The minimum direct gap of GaAlN2 (Cm) and the biaxial strain in the (100) plane that delivers it

We set out to find which biaxial strain in the (100) plane gives GaAlN2 (Cm) a minimum direct gap of 4.134 eV, within 0.020 eV, by calculating with HSE06@PBE in GPAW. Each structure had first been relaxed with r2SCAN, a separate method from that used for the calculations themselves. Only certain settings are open to the calculations here, namely -0.75, 0, +0.75 and +1.5 %.

At 0 %, the starting point, the result is 4.265 eV. That is too high, and a single run does not show which way to go, so a second is made at -0.75 %. It gives 4.396 eV. If the last two results are joined by a straight line, the target lies at about +0.75 %. The nearest setting available, +0.75 %, gives 4.129 eV. That lies within the tolerance, and no further runs are needed.

The table below lists every calculation described above, in the order in which it was carried out.

```
strain (%)  minimum direct gap (eV)
0                             4.265
-0.75                         4.396
0.75                          4.129
```